Sought: a crystal among 13 crystals of space group P2/m whose mean nearest-neighbour distance is 2.6128 Å, within 0.0200 Å. The mean nearest-neighbour distance is obtained with SevenNet-0 in SevenNet 0.13.0, for one candidate at a time. Known values of the mean atomic mass for the candidates are given in the following table.

| candidate | mean atomic mass (u) |
|---|---|
| FeCoNiPt | 92 |
| ZrTi3O8 | 30 |
| Li2VAlO4 | 19 |
| Sc4S3O3 | 32 |
| CrMo3N4 | 49 |
| Li2VGaO4 | 25 |
| La4SeSO4 | 73 |
| Cu5Pt3 | 113 |
| MnNi2Pt | 92 |
| Li2VInO4 | 30 |
| Hf2GeSnO8 | 56 |
| Sc3AlN4 | 27 |
| Cu4SiSnO8 | 38 |

Earlier results for crystals of space group P2/m show that those with a higher mean atomic mass mostly have a larger mean nearest-neighbour distance. This was used to guide the choice of candidates.

ZrTi3O8 is calculated first. A mean nearest-neighbour distance of 1.9925 Å is obtained.

The last value lies below the target. Moving to a higher mean atomic mass, Cu5Pt3 (113 u) is calculated, and 2.6122 Å is obtained.

The target of 2.6128 Å is matched within the tolerance by this crystal, and the search was closed after two runs.